Which of 12 crystals that contain nickel has a formation energy of -0.1552 eV/atom, within 0.0300 eV/atom? To answer this, the formation energy was calculated for one candidate at a time with WC in SIESTA. Below, the candidates are listed together with their mean atomic mass, which is known beforehand.

| candidate | mean atomic mass (u) |
|---|---|
| CoNiGe4 (R-3m) | 68 |
| In2NiCu2Au (P3m1) | 102 |
| MnTlNi2 (Heusler) | 94 |
| NiRuGe4 (R-3m) | 75 |
| Ni2CuSn3 (R-3c) | 90 |
| NiRuSi4 (R-3m) | 45 |
| NiPd2Sb4 (Cm) | 108 |
| NiMo (WC type) | 77 |
| ZrAlNi2 (P6_3/mmc) | 59 |
| Ni3Pd3Sn2 (Pm) | 92 |
| NiCu2SnS4 (I-42m) | 54 |
| NiAs2O6 (P-31m) | 34 |

Since, for crystals that contain nickel, a higher mean atomic mass has mostly been found together with a higher formation energy, this trend served as a guide for the choice. First in line is NiMo, yielding 0.1427 eV/atom. Too high. A crystal with a lower mean atomic mass is chosen, NiCu2SnS4 (54 u), and gives -0.3302 eV/atom. From a straight line through the two most recent results, the target corresponds to a mean atomic mass of roughly 63 u. The nearest remaining candidate, ZrAlNi2 (59 u), gives -0.6426 eV/atom. The result for ZrAlNi2 moved away from the target, contrary to the rule of thumb, so the mean atomic mass is evidently not all that counts. Since the value is below the target, the next choice is NiRuGe4, whose mean atomic mass is higher at 75 u. The result is -0.0975 eV/atom. A linear estimate from the last two results places the target near a mean atomic mass of 73 u, so CoNiGe4, at 68 u the closest among those left, is calculated next. It yields -0.1626 eV/atom. With -0.1626 eV/atom, CoNiGe4 meets the target after five runs.